The maximum zone-centre phonon frequency without LO shift of InSe (C2/m) depends on the biaxial strain in the (010) plane, and PBE+D3(BJ) runs in VASP 6.6.1 are used to find where it reaches 208 cm⁻¹, within 1 cm⁻¹. Calculations can be performed at 0, +0.75, +1.5 and +2.25 % only.

A first calculation at 0 % gives 212 cm⁻¹. With the first run at an end of the range and its value too high, only one direction is left to explore. The workflow continues with +0.75 %: 208 cm⁻¹. This value is close enough to the target, and the search stops here.